The task is to find, among 9 crystals that contain selenium, one whose effective hole mass is 0.209 mₑ, within 0.005 mₑ. I calculate candidates one by one with revPBE in GPAW. Earlier calculations give the band gap for each candidate, listed below.

```
candidate  structure  band gap (eV)
ZnCdSe2        P-4m2          0.755
MgPbSeS          R3m          0.941
MgPbTeSe         R3m          0.634
Pb4TeSe2S     I4/mmm          0.356
Zn2TeSe         P3m1          0.518
ZnCdSeS         Pmm2          0.945
MgZn2SeS2       P3m1          1.632
YHSe           P-6m2          1.614
MgPb2SeS2       Immm          0.654
```

For crystals that contain selenium, earlier results show the band gap and the effective hole mass mostly rising together. I use this to pick the next candidate.

I start with MgZn2SeS2, which gives 0.387 mₑ. That is too high, so I take a crystal with a smaller band gap next: Zn2TeSe, whose band gap is 0.518 eV. It gives 0.211 mₑ. That is within the tolerance, so this is the crystal the search was for.